### Adjusting biaxial strain in the (001) plane to reach a chosen elastic constant C11 in AlBN2 (P-4m2)

Target: an elastic constant C11 of 470.92 GPa for AlBN2 (P-4m2), within 7.00 GPa. To get there, the biaxial strain in the (001) plane is changed and each run is calculated in Quantum ESPRESSO 7.5 with PBEsol. We can set up runs at 0, +1.5, +3 and +4.5 % and at no other setting.

First run at +1.5 %: 514.52 GPa. Too high so far, and one run does not show which way to go. A second run at +4.5 % gives 429.91 GPa. The last two runs, joined by a straight line, put the target near +3.0 %. Next is +3 %, the nearest available, with 470.44 GPa. Target reached, and the search ends after three runs.